## Finding the strain along [001] under uniaxial stress that gives ZrMoSi4 (P2) a set uniaxial stress

We look for the strain along [001] under uniaxial stress that brings the uniaxial stress of ZrMoSi4 (P2) to 2.2 GPa, to within 0.2 GPa, with SevenNet-l3i5 calculations run in SevenNet. Only -1.6, -0.8, +0.8 and +1.6 % are available as settings for the runs.

A first calculation at -0.8 % yields -1.2 GPa. The value so far is too low. Since more stretching needs more tensile stress, the next setting is +0.8 %, which gives 1.1 GPa. A straight line through the last two results points to roughly +1.57 %. We take +1.6 %, the nearest setting available, and get 2.1 GPa. That meets the target 2.2 GPa within the tolerance. Search complete after three runs.